Finding the biaxial strain in the (0001) plane that gives VPt2Te2Se4 (P-3m1) the wanted in-plane stress

At which biaxial strain in the (0001) plane does the in-plane stress of VPt2Te2Se4 (P-3m1) come to -1.70 GPa, within 0.20 GPa? Calculations with PBE+D3(BJ) in VASP answer this. Runs are possible at -2, -1, +1 and +2 % and at no other setting.

We start at +1 %, which gives 1.36 GPa. With the result too high, the choice of the next setting follows from the fact that more stretching needs more tensile stress. Running -1 % gives -1.35 GPa. Going the same way, further than before, the run at -2 % gives -2.24 GPa. Between -2 % and -1 %, two adjacent settings, the result passes through -1.70 GPa, yet neither setting lands within the tolerance. The closest result is -1.35 GPa, from -1 %. A linear estimate places -1.70 GPa at roughly -1.4 %.